Screening crystals that contain oxygen for a chosen minimum direct gap

Among 12 crystals that contain oxygen, one with a minimum direct gap of 4.8 eV, within 0.1 eV, is sought. Candidates are calculated one at a time with r2SCAN+D3(BJ) in VASP 6.6.1. All structures had first been relaxed, using PBE.

Each candidate comes with a known mean atomic mass, listed below.

```
candidate,mean atomic mass (u)
BaCO3 (Pnma),39
K2CO3 (C2/c),23
RbAg3O2 (P-3m1),74
MgCdGe2O6 (R3),38
MgZn2O3 (P6_3mc),34
GaInSn2O6 (R3),52
ZnIn4CdO8 (F-43m),55
BaSnO3 (cubic perovskite),61
In2O3 (R-3c),56
LaLuAl2O6 (I-42m),46
Ag2CO3 (C2/c),46
CdSnO3 (Pnma),56
```

For crystals that contain oxygen, earlier results link a higher mean atomic mass to lower values of minimum direct gap in most cases, which guides the choice of candidate.

1. The first result, for RbAg3O2, is 1.6 eV.
2. The value is too low, so BaCO3 is tried next for its lower mean atomic mass of 39 u. It gives 4.8 eV.

That meets the target of 4.8 eV, and the search stops after two runs.